**Crystals of space group P6_3mc screened for a given estimated Vickers hardness**

Which of 9 crystals of space group P6_3mc has an estimated Vickers hardness of 27.81 GPa, within 0.80 GPa? Candidates were calculated one at a time with PBEsol in VASP 6.6.1.

For each candidate the bulk modulus was known from earlier calculations, as listed in the following table.

```
candidate  bulk modulus (GPa)
Ga4SbP3                  73.8
Ga2InSb3                 47.2
Si2GeC3                 209.7
SiC                     221.7
Si2SnC3                 184.0
SiSn                     61.9
SnC                     135.1
Ga4SbAs3                 62.9
SiGe                     81.4
```

The candidates were ordered using earlier results for crystals of space group P6_3mc: in those, a higher bulk modulus mostly meant a higher estimated Vickers hardness.

The search began with SiSn, which gave 5.80 GPa. Since the value fell short of the target, SiC, with its higher bulk modulus of 221.7 GPa, was taken next, giving 28.16 GPa. That result was within the tolerance, and the search among the crystals ended with this one.